Finding the biaxial strain in the (100) plane that gives ZnSnF6 (Pm) a chosen volume per atom

The biaxial strain in the (100) plane is adjusted until the volume per atom of ZnSnF6 (Pm) lies within 0.03 Å³ of 13.12 Å³. Each run uses PBE+D3(BJ) as implemented in the unnamed code. The calculations are available only at the following settings: -1, 0, +1 and +2 %.

The search begins at 0 %, which gives 13.31 Å³.

It is known that stretching a crystal usually gives it more volume. With the current value too high, this fixes the side on which the next setting lies. The run at -1 % gave 13.12 Å³.

This value is within the tolerance. The search ends after two runs.